For Mg2SiO4 (P-3m1), we look for the biaxial strain in the (10-10) plane at which the volume per atom comes to 10.16 Å³ within 0.04 Å³. All runs use PBEsol and are done in the unnamed code. Runs can be done at -3, -1.5, 0, +1.5 and +3 %, but not at any setting in between or beyond.

The first run, at 0 %, gives 10.48 Å³. The current result is too high. Given that stretching a crystal usually gives it more volume, the setting -1.5 % is the sensible next step, and it yields 10.31 Å³.

Drawing a straight line through the last two points puts the target near -2.8 %, so we run at -3 %, the closest setting available, and get 10.16 Å³. That falls close enough to 10.16 Å³, and the search is done.